Selecting among phosphorus-doped crystals that contain nitrogen by maximum gap near the Fermi level

The aim is a crystal among 10 phosphorus-doped crystals that contain nitrogen whose maximum gap near the Fermi level is 1.294 eV, within 0.100 eV. The maximum gap near the Fermi level is obtained with PBE in VASP 6.6.1 for one candidate after another. For each candidate, the distance to the site's neighbours is known from earlier calculations:

```json
[
  {"candidate": "Al2GaN3", "crystal structure": "Cm", "defect": "P-doped, cell of 36 atoms", "mean distance to neighbours (Å)": 2.2227},
  {"candidate": "GaInN2", "crystal structure": "P3m1", "defect": "P-doped, cell of 36 atoms", "mean distance to neighbours (Å)": 2.3518},
  {"candidate": "Al2Ga3InN6", "crystal structure": "Cm", "defect": "P-doped, cell of 24 atoms", "mean distance to neighbours (Å)": 2.2840},
  {"candidate": "AlGa4InN6", "crystal structure": "P3m1", "defect": "P-doped, cell of 48 atoms", "mean distance to neighbours (Å)": 2.2086},
  {"candidate": "AlN", "crystal structure": "wurtzite", "defect": "P-doped, cell of 36 atoms", "mean distance to neighbours (Å)": 2.2115},
  {"candidate": "GaAlN2", "crystal structure": "R3m", "defect": "P-doped, cell of 28 atoms", "mean distance to neighbours (Å)": 2.2228},
  {"candidate": "GaN", "crystal structure": "wurtzite", "defect": "P-doped, cell of 36 atoms", "mean distance to neighbours (Å)": 2.2283},
  {"candidate": "AlGa2N3", "crystal structure": "Cm", "defect": "P-doped, cell of 36 atoms", "mean distance to neighbours (Å)": 2.2228},
  {"candidate": "Na2LiC3N3O3", "crystal structure": "Cm", "defect": "P-doped, cell of 36 atoms", "mean distance to neighbours (Å)": 1.6045},
  {"candidate": "BN", "crystal structure": "wurtzite", "defect": "P-doped, cell of 36 atoms", "mean distance to neighbours (Å)": 1.7927}
]
```

Earlier data on phosphorus-doped crystals that contain nitrogen show that the maximum gap near the Fermi level is mostly smaller where the distance to the site's neighbours is larger. This holds for phosphorus-doped crystals that contain nitrogen and directs the search.

A first calculation for P-doped Al2Ga3InN6 yields 0.944 eV.

Too low, so the search moves to a smaller distance to the site's neighbours. P-doped GaAlN2, with 2.2228 Å, gives 2.076 eV.

The last two results, joined by a straight line, point to a distance to the site's neighbours of about 2.2651 Å. P-doped GaN, at 2.2283 Å, is the closest left and gives 1.306 eV.

This is the crystal that was looked for, and the search ends.